Among 11 crystals that contain nitrogen, we seek one with an effective electron mass of 0.40 mₑ within 0.01 mₑ. The calculations use r2SCAN as implemented in the unnamed plane-wave code, one candidate at a time. The crystal structures were relaxed beforehand with PBEsol. Previous calculations provide the band gap for all candidates. The table below collects them.

| candidate | structure | band gap (eV) |
|---|---|---|
| B6PN5 | P31m | 4.0 |
| Ge3N4 | P31c | 2.7 |
| ZrHf2N4 | R3m | 1.1 |
| ScInN2 | P3m1 | 1.2 |
| Ge3Sn3N8 | C2 | 1.0 |
| ZrSi3Ge2N8 | Pm | 2.9 |
| YSc3Al2N6 | C2/m | 0.9 |
| Sn3N4 | P31c | 0.7 |
| GaAlN2 | P3m1 | 3.2 |
| MgZn3Si4N8 | P1 | 4.0 |
| YGa2InN4 | P3m1 | 1.1 |

The choice of candidates follows a trend in earlier results for crystals that contain nitrogen. There, a larger band gap mostly comes with a larger effective electron mass. We start with YSc3Al2N6, which gives 0.29 mₑ. Since the value is below the target, we try ScInN2, with a larger band gap of 1.2 eV. This gives 0.22 mₑ. ScInN2 does not follow the trend. Its result moves away from the target, so the band gap is not the sole guide. The search goes on. Since the value is below the target, we try GaAlN2, with a larger band gap of 3.2 eV. This gives 0.25 mₑ. The result undershoots. A larger band gap should help, so we take B6PN5 (4.0 eV). It returns 0.40 mₑ. The search is complete after four runs, as this crystal meets the target within the tolerance.